The search determines the biaxial strain in the (010) plane at which the mean nearest-neighbour distance of Si3Ge (Imm2) reaches 2.3692 Å to within 0.0009 Å, using LDA calculations in VASP. The computed data cover only the settings 0, +0.5, +1 and +1.5 %.

At 0 % the result is 2.3505 Å. It is known that stretching a crystal usually moves its atoms apart. As the value obtained so far is too low, +0.5 % is chosen next and yields 2.3582 Å. By a straight line through the two latest runs, the target lies at about +1.21 %, so +1 % is next, giving 2.3644 Å. A linear estimate places the target at about +1.39 %. The run at the nearest setting, +1.5 %, yields 2.3692 Å. This is within the tolerance of the target, and the search ends.